This search concerns MnFe2CoNi8 (P4/mmm): which strain along [001] under uniaxial stress gives a density of 8.677 g/cm³, within 0.004 g/cm³? Each run is a PBE calculation in Quantum ESPRESSO 7.5. The settings available for the runs are -4.5, -3, -1.5 and 0 %, and no others.

Run one is at -1.5 %. It gives 8.632 g/cm³.

Our value is too low, and stretching a crystal usually lowers its density. The search therefore moves to -4.5 %, where we get 8.679 g/cm³.

This is within the tolerance, so the search ends here.

Interpolated between the results, the setting for exactly 8.677 g/cm³ is about -4.37 %.